We want to find the share of Pb replaced by Sn at which the mean nearest-neighbour distance of Pb3SeS2 (I4/mmm) comes to 2.9464 Å, to within 0.0040 Å, using PBEsol calculations in the unnamed plane-wave code. The setup allows runs at 0, 16.7, 66.7, 83.3 and 100 % only, and nothing in between.

The search begins at 100 %, with a result of 2.8569 Å.

The first run already used the setting at the end of the range, and its value came out too low. Only settings on one side remain, so the next run used 83.3 %, which gave 2.8586 Å.

The change went the right way but fell short. Moving on to 16.7 % gives 2.9310 Å.

The last two runs define a straight line that crosses the target at about 3 %. At 0 %, the closest setting we can use, the result is 2.9441 Å.

This result is inside the tolerance, so the search is complete.